Screening crystals that contain fluorine for a target formation energy

Which of 8 crystals that contain fluorine has a formation energy of −0.6482 eV/atom, within 0.0700 eV/atom, is determined by calculating the formation energy of one candidate at a time with optB86b-vdW in VASP 6.6.1.

The mean nearest-neighbour distance of each candidate is known from earlier calculations and is listed below.

```
candidate  structure  mean nearest-neighbour distance (Å)
TlCoF3        P4/mmm                               2.2237
KCoF3         P4/mmm                               2.1866
RbWP2F        P4/mmm                               2.4882
RbWN2F        P4/mmm                               2.1898
TiSnF6         Fm-3m                               1.9494
RbWAs2F       P4/mmm                               2.5280
RbCoF3        P4/mmm                               2.2174
ReAsF          P-6m2                               2.4909
```

Within crystals that contain fluorine, earlier results associate a larger mean nearest-neighbour distance mostly with a higher formation energy, which guides the choice.

Starting with RbWAs2F, the calculated formation energy is −0.5099 eV/atom. With the value too high, the next choice is ReAsF, whose mean nearest-neighbour distance of 2.4909 Å is smaller. The calculation gives −0.1806 eV/atom. The result for ReAsF moved away from the target, contrary to the rule of thumb, so the mean nearest-neighbour distance alone does not determine the outcome. The search continues. As the result lies above the target, RbWP2F is chosen next for its smaller mean nearest-neighbour distance of 2.4882 Å. It yields −0.6068 eV/atom. The result agrees with the target of −0.6482 eV/atom within the tolerance, and this crystal is therefore the one that was sought.